## Picking one of the crystals of three elements by its band gap

The goal is to find which of 10 crystals of three elements has a band gap of 2.1 eV, within 0.1 eV. The band gap is calculated with vdW-DF-cx+U in VASP 6.6.1, one candidate at a time. The crystal structures had been relaxed with PBE before these calculations.

The following table gives the mean atomic mass of each candidate, which is already known.

```json
[
  {"candidate": "PrSbTe", "structure": "P4/nmm", "mean atomic mass (u)": 130.09},
  {"candidate": "LaSbTe", "structure": "P4/nmm", "mean atomic mass (u)": 129.42},
  {"candidate": "Hg6Se5S", "structure": "Cm", "mean atomic mass (u)": 135.87},
  {"candidate": "ZrTi3O8", "structure": "Cm", "mean atomic mass (u)": 30.23},
  {"candidate": "SmSbTe", "structure": "P4/nmm", "mean atomic mass (u)": 133.24},
  {"candidate": "Zn6Se5S", "structure": "Cm", "mean atomic mass (u)": 68.27},
  {"candidate": "Cd6Se5S", "structure": "Cm", "mean atomic mass (u)": 91.78},
  {"candidate": "KMgF3", "structure": "cubic perovskite", "mean atomic mass (u)": 24.08},
  {"candidate": "Mg6Se5S", "structure": "Cm", "mean atomic mass (u)": 47.73},
  {"candidate": "Pb6Se5S", "structure": "Cm", "mean atomic mass (u)": 139.18}
]
```

Among crystals of three elements, a higher mean atomic mass mostly goes with a smaller band gap. This is known from earlier results. It helps us choose the next candidate.

1. I started with LaSbTe. The calculation gives 0.0 eV.
2. This result is too low. So the next candidate should have a lower mean atomic mass. I chose Cd6Se5S, with a mean atomic mass of 91.78 u. It gives 0.5 eV.
3. The value lies below the target. A crystal with a lower mean atomic mass is therefore next. This is Mg6Se5S, at 47.73 u. The result is 2.6 eV.
4. From the last two results, a straight line points to a mean atomic mass near 58.22 u. Among those left, Zn6Se5S has the closest value, 68.27 u. The calculation gives 1.4 eV.

After four runs, no matching crystal was found. The search rule and the earlier results set the expected mean atomic mass between 47.73 u and 68.27 u. However, no untried candidate has a mean atomic mass in this interval. The nearest result belongs to Mg6Se5S, with a value of 2.6 eV.